For Ir2RuWO8 (Pmmm), the biaxial strain in the (001) plane is varied until the density reaches 10.012 g/cm³ within 0.030 g/cm³. Each run is a SevenNet-l3i5 calculation in SevenNet. At present, the runs are limited to -4.5, -3, -1.5 and 0 %.

The search opens with a run at 0 %, which gives 9.780 g/cm³. So far the result is too low, and stretching a crystal usually lowers its density. This points to -3 % as the next setting. It gives 10.225 g/cm³.

Following a straight line through the last two points, the target should be reached near -1.6 %. At -1.5 %, the closest available setting, the result is 10.006 g/cm³. This is within the tolerance, so the search ends here.